### Finding the biaxial strain in the (100) plane that gives Ta3WC2N2 (Cm) the wanted volume per atom

For Ta3WC2N2 (Cm), the aim was to find the biaxial strain in the (100) plane at which the volume per atom reaches 11.11 Å³, to within 0.04 Å³. The calculations were made with PBEsol in CP2K. Only the settings -2.4, -1.2, 0, +1.2 and +2.4 % can be run, and no values in between.

At −2.4 %, the first calculation gave 10.23 Å³. It is known that stretching a crystal usually gives it more volume. As the value was too low, the next run used −1.2 %, and the result was 10.44 Å³.

A linear estimate from the last two runs places the target at about +2.6 %. I ran the nearest available setting, +2.4 %, and obtained 11.09 Å³. As this is within the tolerance, no further runs were needed. The search took three runs in total.